# Progress on matching a set isotopically pure lattice thermal conductivity at 300 K among crystals that contain cadmium

Using r2SCAN in the unnamed code, we searched among 14 crystals that contain cadmium for one whose isotopically pure lattice thermal conductivity at 300 K is 15.39 W/(m K), allowing a deviation of 0.40 W/(m K), and calculated the candidates one by one. We started from the known mean atomic mass of all candidates, given in the table below.

| candidate | mean atomic mass (u) |
|---|---|
| ZnCdO2 (P-4m2) | 52 |
| ZnCd2Te3 (Imm2) | 112 |
| CdSnAsP (I2_12_12_1) | 84 |
| CdZnS2 (P-4m2) | 60 |
| CdSiP2 (I-42d) | 51 |
| MgZnCd2Te4 (Amm2) | 103 |
| ZnCdTe2 (Pmn2_1) | 108 |
| ZnCd3Se4 (P3m1) | 90 |
| AlCd2AgSe4 (I-42m) | 84 |
| Al4CdAs4Se (R3m) | 60 |
| Zn5Cd2Se7 (R3m) | 79 |
| Cd2SnO4 (Pbam) | 58 |
| ZnCdO2 (P3m1) | 52 |
| CdSnAs2 (I-42d) | 95 |

For crystals that contain cadmium, previous results indicate that the isotopically pure lattice thermal conductivity at 300 K tends to be lower where the mean atomic mass is higher, and the choice of the next candidate followed this trend.

The search opened with MgZnCd2Te4, which gave 5.32 W/(m K).

That was lower than wanted, so the search continued with CdZnS2, which has a lower mean atomic mass at 60 u. Its result was 15.35 W/(m K).

This brought the search to an end after two runs: CdZnS2 gives 15.35 W/(m K), as close to 15.39 W/(m K) as required.